To find the biaxial strain in the (111) plane for which the isotopically pure lattice thermal conductivity at 300 K of SrO (rock salt) equals 13.4 W/(m K) within 0.2 W/(m K), we run a series of PET-MAD-S 1.6+D3(BJ) calculations in UPET. The choice is restricted to the settings -1, -0.5, 0, +0.5 and +1 %, since runs are possible at these values only.

The first run, at -1 %, gives 16.9 W/(m K). Next came 0 %, which gave 15.1 W/(m K). It was chosen because the first run, made at the outermost setting, had produced a value that was too high, leaving only the settings on one side.

A straight line through the last two runs reaches the target at about +0.94 %. The nearest available setting is +1 %, which gives 12.4 W/(m K). From a linear estimate based on the last two runs, the target lies at about +0.63 %. Running at +0.5 %, the nearest available setting, yields 13.5 W/(m K). This is close enough to the target of 13.4 W/(m K), within the tolerance, and the search ends after four runs.